At what pressure does the volume per atom of In3Ni2 (P-3m1) come to 16.720 Å³, within 0.090 Å³? I answered this with PET-OMAD-S calculations in UPET. Only a fixed set of settings was available for the calculations, namely 0, 4, 8 and 16 GPa, so the answer has to be one of these.

A first run was made at 0 GPa, and the result is 17.363 Å³. It is known that pressure lowers the volume per atom. As the result up to this point was too high, this pointed towards 4 GPa, which gave 16.761 Å³. Since this is within the tolerance, the search stopped at this point, having taken two runs.